**A search among crystals of space group Im-3m that contain bromine for a chosen lattice parameter a**

I sought, among 8 crystals of space group Im-3m that contain bromine, a crystal with a lattice parameter a of 11.681 Å within 0.007 Å. The lattice parameter a was computed with r2SCAN in VASP, one candidate at a time.

For each candidate the mean atomic mass is already known. It is listed in the following table.

| candidate | mean atomic mass (u) |
|---|---|
| CsRb3Pb4Br12 | 108.8 |
| Cs3RbPb4Br12 | 113.6 |
| Cs4Cd3PbBr12 | 101.7 |
| Cs4Sn3PbBr12 | 102.7 |
| Cs4SnPb3Br12 | 111.5 |
| Cs4CaPb3Br12 | 107.6 |
| Cs4GePb3Br12 | 109.2 |
| Cs4CdPb3Br12 | 111.2 |

In earlier results for crystals of space group Im-3m that contain bromine, the mean atomic mass and the lattice parameter a have mostly risen together, a higher mean atomic mass going with a larger lattice parameter a. I follow this trend in picking the next candidate. The first candidate is Cs4SnPb3Br12, with a lattice parameter a of 11.820 Å. Too high. The next choice is therefore Cs4GePb3Br12, with a lower mean atomic mass of 109.2 u. Its result is 11.684 Å. This crystal is the one sought, and two runs were enough to find it.